# Search over biaxial strain in the (0001) plane for a prescribed density of SiGe7 (P3m1)

This section describes a search for the biaxial strain in the (0001) plane that brings the density of SiGe7 (P3m1) to 4.60 g/cm³, within 0.01 g/cm³. All runs use GFN1-xTB in tblite. Runs can be carried out at -1, -0.5, 0, +0.5 and +1 % only.

The first run, at 0 %, gives 4.63 g/cm³. At this stage the result is too high. It is known that stretching a crystal usually lowers its density. The search therefore moves to +1 %, where the calculated value is 4.57 g/cm³. The straight line through the two latest results crosses the target at about +0.50 %. Accordingly, the next run is made at +0.5 %, the closest available setting. It gives 4.60 g/cm³. As this lies within the tolerance, the search terminates here.